Which strain along [100] under uniaxial stress gives SiGe2Sn3 (Cm) a mean nearest-neighbour distance of 2.523 Å, to within 0.001 Å? PBEsol runs in VASP settle this. Only the settings -3.6, -2.4, -1.2 and 0 % are available for runs.

First run: 0 %, giving 2.530 Å. So far the value is too high, and stretching a crystal usually moves its atoms apart. Hence the next run uses −2.4 %. Result: 2.517 Å. A straight line through the last two runs reaches the target at about −1.3 %. The nearest available setting is −1.2 %, which gives 2.523 Å. This matches the target of 2.523 Å within the tolerance, so the search ends after three runs.